For YAgSeO (R3m), we search for the pressure that gives a band gap of 0.39 eV, within 0.02 eV, using PBEsol as implemented in VASP. We compute this quantity only at 4, 8, 12 and 16 GPa.

At 4 GPa, the calculation yields 0.23 eV.

Because the first run sits at an extreme setting and its value falls short of the target, every remaining candidate lies on one side. The next run uses 12 GPa and yields 0.54 eV.

From a linear estimate, the target lies at about 8.1 GPa. The nearest setting we can use is 8 GPa, and it yields 0.39 eV.

With this value inside the tolerance around the target of 0.39 eV, the search concludes.